### Finding the biaxial strain in the (11-20) plane that gives GaInAsN (P3m1) the mean nearest-neighbour distance we want

For GaInAsN (P3m1), we look for the biaxial strain in the (11-20) plane that brings the mean nearest-neighbour distance to 2.122 Å, within 0.001 Å. Each run uses PBEsol in Quantum ESPRESSO. We can only run calculations at -1, -0.5, 0, +0.5 and +1 %, so those are the settings we have to work with.

We begin with 0 %, which gives 2.131 Å. Right now we are too high. Here the physics helps: stretching a crystal usually moves its atoms apart. That points us to -1 %, which gives 2.122 Å. We now hit 2.122 Å within the tolerance, which finishes the search after two runs.